## Picking one of the crystals that contain lithium by its volume per atom

The question was which of 9 crystals that contain lithium had a volume per atom of 27.1 Å³, within 0.2 Å³. I calculated the volume per atom for one candidate at a time with PBE+U in VASP 6.6.1.

The table below gives the known mean atomic mass of each candidate.

```
candidate    structure  mean atomic mass (u)
Li8Eu7Sn10        Cmmm                  92.3
NaLi2MnF6       P2_1/c                  20.6
Li2CrO2F          C2/m                  19.5
LiV2GaO7            C2                  26.4
LiMn3Fe4O12       Im-3                  29.4
Li2CoF5           C2/c                  21.0
KLi4VO5            P-1                  18.0
LiCrGe3O8           Pc                  31.1
Li4VCr3O8           C2                  22.7
```

I relied on a trend seen in earlier results for crystals that contain lithium: a higher mean atomic mass mostly came with a larger volume per atom.

My first pick was NaLi2MnF6, with a result of 11.6 Å³.

Since the value was too low, I went for Li8Eu7Sn10, with a higher mean atomic mass of 92.3 u. It came out at 27.1 Å³.

The result was within the tolerance, so the search among the crystals ended here after two runs.